The biaxial strain in the (10-10) plane at which the density of SiC (P6_3mc) reaches 3.257 g/cm³, within 0.020 g/cm³, is sought by calculations with PBE in VASP 6.6.1. Calculations are available for -3, -1.5, 0, +1.5 and +3 % only.

The search is started at +1.5 %, which gives 3.093 g/cm³. It is known that stretching a crystal usually lowers its density. As the current value is too low, −1.5 % is run next and gives 3.253 g/cm³. The target is thus met within the tolerance after two runs.